## Finding the biaxial strain in the (0001) plane that gives TiNbAlC (P-6m2) a target volume per atom

At which biaxial strain in the (0001) plane does the volume per atom of TiNbAlC (P-6m2) come to 13.88 Å³, within 0.02 Å³? Calculations with PBEsol in Quantum ESPRESSO answer the question. A run is possible at -1, -0.5, 0, +0.5 and +1 %, and at no setting in between or beyond.

We start at -0.5 % and obtain 13.80 Å³. The value so far is too low. Since stretching a crystal usually gives it more volume, the search moves to 0 %, which gives 13.89 Å³. At 0 %, with 13.89 Å³, the search reaches its target of 13.88 Å³. It takes two runs.